## Search over biaxial strain in the (10-10) plane for a target volume per atom in FeNi2O3 (P-3m1)

The question addressed here is what biaxial strain in the (10-10) plane gives FeNi2O3 (P-3m1) a volume per atom of 9.056 Å³, within 0.005 Å³. It is answered by a sequence of vdW-DF-C09 calculations in SIESTA. Calculations are available only at the following settings: -0.8, 0, +0.8 and +1.6 %.

A first calculation at +0.8 % returns 9.141 Å³.

So far the result is too high. It is known that stretching a crystal usually gives it more volume. The search therefore moves to −0.8 %, which yields 9.053 Å³.

The deviation from the target is within the tolerance, and the search stops here.

An interpolation between the calculated points places the exact value of 9.056 Å³ at roughly −0.745 %.